This search covers 9 crystals of space group Pbcn. The target is a mean nearest-neighbour distance of 1.56 Å, within 0.02 Å. SevenNet-0+D3(BJ) calculations in SevenNet 0.13.0 are run for one candidate at a time. For every candidate, the mean atomic mass is known in advance. It is listed below.

```
candidate  mean atomic mass (u)
CO2                          15
LiInF4                       33
SiO2                         20
TaAlO4                       45
Ru2Si3                       57
MgNb2O6                      34
CS2                          25
SnO2                         50
GeO2                         35
```

For crystals of space group Pbcn, earlier results link the mean atomic mass and the mean nearest-neighbour distance. Where the mean atomic mass is higher, the mean nearest-neighbour distance is mostly larger. This guides the selection. We start with Ru2Si3. The calculation gives 2.34 Å. The result exceeds the target. So we choose CS2, whose mean atomic mass is lower at 25 u. Its result is 1.55 Å. The tolerance is met by this crystal. The search took two runs in total.